At what share of Ge replaced by Si does the lattice parameter b of BaGe2 (I4_1/amd) reach 6.652 Å, to within 0.009 Å? We answer this with PBEsol calculations in VASP. Calculations are available only at 0, 25, 62.5, 87.5 and 100 %, so the answer has to be one of these settings.

We begin at 0 % and obtain 6.689 Å. The first run used a setting at the end of the available range, and its result was too high. Only settings on one side therefore remain, and the next to try is 25 %, which gives 6.650 Å.

We have thus reached 6.652 Å within the tolerance, and the search finishes here. Interpolation between the calculated points puts the setting for exactly 6.652 Å at about 23.7 %.